At what biaxial strain in the (0001) plane does the volume per atom of Zr2HfTaN4 (P3m1) reach 11.06 Å³ within 0.01 Å³? Runs with PET-OMAD-S in UPET 0.3.1 settle this. Calculations are available only at -1.5, -1, -0.5 and 0 %, so the answer must be chosen from these settings.

The first run, at 0 %, gives 11.27 Å³. The value so far is too high. Since stretching a crystal usually gives it more volume, the next run uses −1 %, which gives 11.13 Å³. A straight line through the last two runs reaches the target near −1.50 %. The nearest available setting, −1.5 %, gives 11.05 Å³. This meets the target of 11.06 Å³ within the tolerance, and no further runs are needed.